Which of 12 films with (001) faces has an ionisation energy of 4.665 eV, within 0.100 eV, is examined here with r2SCAN in the unnamed plane-wave code, the ionisation energy being calculated for one candidate at a time.

Values of the mean nearest-neighbour distance are available from earlier calculations for all candidates and are collected in the table below.

```
candidate       crystal structure    film  mean nearest-neighbour distance (Å)
In2WO6(001)              P4_2/mnm   9.6 Å                               1.9587
ThGeO4(001)                I4_1/a  14.3 Å                               1.8653
MgTaNbO6(001)             P-42_1m   9.2 Å                               1.8763
GeO2(001)                  rutile   8.7 Å                               1.8115
HfGeO4(001)                I4_1/a   5.3 Å                               1.8263
ZnSnO3(001)                  C2/m   5.9 Å                               1.9295
GaInO3(001)                  C2/m   5.9 Å                               1.8813
PdSe2(001)                   Pa-3   6.3 Å                               2.4667
HfTiO4(001)                  P2/c   7.7 Å                               1.9372
CuWO4(001)                   P2/c   5.0 Å                               1.7935
PbS(001)                rock salt  11.8 Å                               2.7054
Ba2CuP2O8(001)               C2/m  13.2 Å                               1.7344
```

Earlier results for films with (001) faces show that those with a larger mean nearest-neighbour distance mostly have a lower ionisation energy. This trend was used to guide the choice of candidates. The first candidate is In2WO6(001), for which an ionisation energy of 5.160 eV is obtained. The result lies above the target. Accordingly, PdSe2(001), whose mean nearest-neighbour distance of 2.4667 Å is larger, is calculated next and gives 5.285 eV. For PdSe2(001), the result departs from the target rather than approaching it, which shows that the mean nearest-neighbour distance does not fully determine the outcome. The search proceeds. To lower the result, a crystal with a larger mean nearest-neighbour distance is selected: PbS(001) (2.7054 Å). Its calculation yields 4.644 eV. This crystal is therefore the one that was sought, and the search was concluded after three runs.